### Nb4N3 (I4/mmm): solving for the biaxial strain in the (001) plane at a given volume per atom

We want the biaxial strain in the (001) plane at which Nb4N3 (I4/mmm) has a volume per atom of 12.14 Å³, to within 0.03 Å³. The runs use PBEsol in GPAW. The available settings are 0, +1, +2 and +3 %. There are no runs at any other setting.

The first calculation, at 0 %, yields 11.60 Å³. Current value: too low. The physics says that stretching a crystal usually gives it more volume, so the next setting is +1 %, and it yields 11.78 Å³. Draw a straight line through the last two points: it hits the target near +3.0 %. We take +3 %, the closest setting, and get 12.14 Å³. That meets the target of 12.14 Å³ within the tolerance, which ends the search.